The minimum direct gap of Zn2Cd2SeS3 (P3m1) is calculated at several values of biaxial strain in the (0001) plane with PBE+U in Quantum ESPRESSO 7.5, until it reaches 0.92 eV to within 0.01 eV. These calculations start from structures that had already been relaxed with PBEsol. The settings open to calculation are limited to -3, -1.5, 0, +1.5 and +3 %.

At 0 %, the first calculation gives 0.86 eV. Too low, but with only one point the direction is unclear. A second run at +3 % gives 0.96 eV. On a linear estimate from the two latest runs, the target lies near +1.8 %. The nearest setting is +1.5 %, giving 0.92 eV. This lies within the tolerance, so the search ends here.